### Finding the strain along [110] under uniaxial stress at which AlRu (CsCl type) reaches a target uniaxial stress

Question: at which strain along [110] under uniaxial stress does the uniaxial stress of AlRu (CsCl type) reach -4.0 GPa, within 0.5 GPa? Calculations with PBEsol in Quantum ESPRESSO answer it. Runs are possible only at -1.6, -0.8, +0.8 and +1.6 %.

The first run, at -1.6 %, gives -5.2 GPa. The value so far is too low. Since more stretching needs more tensile stress, the next run uses +0.8 %. It gives 2.4 GPa.

The results at -1.6 % and +0.8 % bracket the target, so -0.8 %, between them, comes next and gives -2.5 GPa. The search ends without a match. The target of -4.0 GPa lies between the results for -1.6 % and -0.8 %, two neighbouring settings, yet both miss by more than the tolerance. -1.6 % comes closest and gives -5.2 GPa. Linear interpolation puts the target at about -1.24 %.

The table below lists all runs in the order in which they were made.

| strain (%) | uniaxial stress (GPa) |
|---|---|
| -1.6 | -5.2 |
| 0.8 | 2.4 |
| -0.8 | -2.5 |